Which of 13 crystals that contain aluminium has a minimum direct gap of 1.17 eV, within 0.08 eV? To find out, we calculate the minimum direct gap with rVV10 in VASP 6.6.1 for one candidate after another. The structures used here are not relaxed with the same method. They were relaxed earlier with PBEsol. The table below gives the mean atomic mass of every candidate, which is known beforehand.

| candidate | structure | mean atomic mass (u) |
|---|---|---|
| Al6SbAsP4 | Cm | 40.2 |
| AlGaIn2N4 | I-4 | 47.8 |
| Sc3AlN4 | R-3m | 27.2 |
| AlCuO2 | R-3m | 30.6 |
| Al4GaAs5 | R3m | 55.2 |
| AlGa2N3 | I-4m2 | 34.7 |
| Al4GaP5 | R3m | 33.3 |
| AlGaInN3 | P2_1 | 42.3 |
| YAlInN3 | P3m1 | 45.5 |
| Sc5AlN6 | P2/m | 28.0 |
| Al2SbAs | P-4m2 | 62.7 |
| Al2GaBN4 | I-42m | 23.8 |
| Al4GaSb5 | R3m | 78.6 |

In earlier results for crystals that contain aluminium, the minimum direct gap was mostly smaller when the mean atomic mass was higher. The next candidate is chosen with this in mind. For the first candidate, AlCuO2, the minimum direct gap comes out as 2.64 eV. The value is too high, which points to a higher mean atomic mass. The next choice, Al2SbAs at 62.7 u, yields 0.68 eV. From a linear estimate based on the last two results, the target should lie at a mean atomic mass of roughly 54.7 u. We take Al4GaAs5, whose mean atomic mass of 55.2 u is nearest, and get 1.15 eV. The search therefore ends with this crystal.